The task is to find the pressure at which the lattice parameter b of SnSiO4 (Cmmm) reaches 6.412 Å, within 0.005 Å. This is determined by calculations with PBE in the unnamed plane-wave code. Only the settings 0, 2, 4 and 8 GPa can be run.

Run 1 at 0 GPa gives 6.503 Å. Pressure usually shortens the lattice parameters, and the value so far is too high. The next run accordingly uses 4 GPa and yields 6.455 Å. A straight line through the last two points meets the target at about 7.6 GPa, so the next run is at 8 GPa, the nearest available setting. It gives 6.412 Å. The deviation from the target is within the tolerance, which ends the search.